We look for the crystal among 15 crystals that contain aluminium whose formation energy is −0.55 eV/atom, within 0.10 eV/atom, and calculate the formation energy of one candidate at a time with PBE in VASP. We already know the mean atomic mass of every candidate and list it below.

\begin{tabular}{lrr}
\hline
candidate & structure & mean atomic mass (u) \\
\hline
K2ZrAlBO6 & R3m & 28 \\
Ti2TaAlW4 & P4/mmm & 130 \\
AlGaIn3N5 & R3m & 51 \\
Al4In3As2P5 & Cm & 54 \\
AlCoNiPt & P4mm & 85 \\
Cr4AlC3 & P6\_3/mmc & 34 \\
Sc5AlN6 & R3 & 28 \\
AlGaInSb3 & P3m1 & 96 \\
Tm4Mn3Al16 & P4/mmm & 55 \\
Al3CoAg2 & P3m1 & 59 \\
SrTiAl2O6 & Imm2 & 29 \\
YSc2Al3N6 & Cm & 29 \\
Zr4AlCdC2 & P-6m2 & 66 \\
ScAlIn2N4 & P2/c & 45 \\
AlBN2 & P3m1 & 16 \\
\hline
\end{tabular}

Earlier results indicate that, within crystals that contain aluminium, the formation energy is mostly higher where the mean atomic mass is higher. This trend guides the selection.

For the first candidate, AlGaIn3N5, the calculation gives −0.21 eV/atom. Since the value is too high, the search moves to ScAlIn2N4, whose mean atomic mass is lower at 45 u. Its result is −0.52 eV/atom. This crystal is the one the search looks for, so the search ends.